The question: at which isotropic strain does the volume per atom of KTaO3 (cubic perovskite) reach 13.2 Å³, within 0.1 Å³? We answer it with r2SCAN calculations in the unnamed plane-wave code. The available settings are -1.22, 0, +1.29 and +5.4 %. No other values can be run.

Starting at 0 % gives 12.7 Å³. The current result is too low. We know that a stretched lattice has more volume per atom. So we move to +5.4 %. The result there is 14.9 Å³. Draw a straight line through the last two points. It hits the target near +1.2 %. The next run is at +1.29 % and gives 13.2 Å³. Close enough. The search stops after three runs.

The table lists all runs described above, in the order they were made.

| strain (%) | volume per atom (Å³) |
|---|---|
| 0 | 12.7 |
| 5.4 | 14.9 |
| 1.29 | 13.2 |